Protocol: selecting one of the crystals of space group P3m1 by its elastic constant C11

Which of 9 crystals of space group P3m1 has an elastic constant C11 of 125.72 GPa, within 2.00 GPa? I calculate the elastic constant C11 candidate by candidate with Stillinger-Weber in LAMMPS 22 Jul 2025.

For each candidate the volume per atom is available from earlier calculations and is listed here.

| candidate | volume per atom (Å³) |
|---|---|
| Zn3Cd2HgS6 | 22.20 |
| Zn5CdTe6 | 29.26 |
| Zn5CdSe6 | 23.54 |
| Zn3HgTe4 | 29.62 |
| CdHgTeSe | 30.67 |
| Zn5CdSeS5 | 21.11 |
| Zn5CdS6 | 20.56 |
| Cd4TeS3 | 26.87 |
| CdHg2Te3 | 33.79 |

Earlier results for crystals of space group P3m1 show that those with a larger volume per atom mostly have a lower elastic constant C11. I use this to guide the choice of the next candidate.

My first calculation is for Zn3HgTe4. It gives 78.76 GPa. With the result below the target, I go to a smaller volume per atom and calculate Zn5CdSeS5 (21.11 Å³). It gives 124.65 GPa. That matches the target of 125.72 GPa within the tolerance, and I stop after two runs.